Density of WMo3N4 (P-3m1) as a function of strain along [0001] under uniaxial stress

At which strain along [0001] under uniaxial stress does the density of WMo3N4 (P-3m1) reach 10.911 g/cm³, within 0.008 g/cm³? Calculations with r2SCAN in VASP answer this. Runs are available only at -2.25, -1.5, -0.75 and 0 %.

The first run, at 0 %, gives 10.890 g/cm³. It is known that stretching a crystal usually lowers its density. The value so far being too low, -0.75 % was chosen next and gave 10.929 g/cm³. Between the adjacent settings -0.75 % and 0 %, the result passes the target of 10.911 g/cm³. Both values miss the tolerance. The best available is -0.75 %, giving 10.929 g/cm³. Interpolating linearly, the target would be reached at about -0.40 %.